The surface energy across films with (11-20) faces that contain arsenic: a search for a set value

The aim is to identify, among 13 films with (11-20) faces that contain arsenic, a crystal whose surface energy is 0.64 J/m² within 0.02 J/m². Candidates are calculated sequentially with SevenNet-l3i5, using SevenNet.

Values of mean nearest-neighbour distance for the candidates, as obtained in earlier calculations, are collected below.

| candidate | crystal structure | film | mean nearest-neighbour distance (Å) |
|---|---|---|---|
| InAs(11-20) | wurtzite | 4.4 Å | 2.6480 |
| MgSnAs2(11-20) | R3m | 8.7 Å | 2.5877 |
| AlB2Sb2As(11-20) | P3m1 | 3.8 Å | 2.1714 |
| AlGa4AsP4(11-20) | R3m | 7.8 Å | 2.3566 |
| Al4AsP3(11-20) | R3m | 5.9 Å | 2.3614 |
| GaTlAsP(11-20) | R3m | 6.2 Å | 2.4497 |
| AlB2AsP2(11-20) | P3m1 | 5.0 Å | 2.0223 |
| GaIn2As3(11-20) | P3m1 | 8.4 Å | 2.5669 |
| Al3In2As3P2(11-20) | R3m | 8.2 Å | 2.4526 |
| AlGa2AsP2(11-20) | P3m1 | 7.8 Å | 2.3643 |
| Al4GaAs5(11-20) | R3m | 8.1 Å | 2.4573 |
| Al2AsP(11-20) | R3m | 17.7 Å | 2.3904 |
| AlBAs2(11-20) | R3m | 7.4 Å | 2.1618 |

For films with (11-20) faces that contain arsenic, earlier results indicate that the surface energy is mostly lower where the mean nearest-neighbour distance is larger. This trend is used to select the next candidate.

The first calculation, for Al4AsP3(11-20), gives 0.88 J/m².

With the value too high, the next choice is MgSnAs2(11-20), whose mean nearest-neighbour distance of 2.5877 Å is larger. The calculation gives 0.40 J/m².

The last two results, taken on a straight line, reach the target at a mean nearest-neighbour distance of approximately 2.4745 Å. The candidate closest to this value is Al4GaAs5(11-20) (2.4573 Å), for which the result is 0.64 J/m².

This lies within the tolerance, which identifies this crystal as the one sought.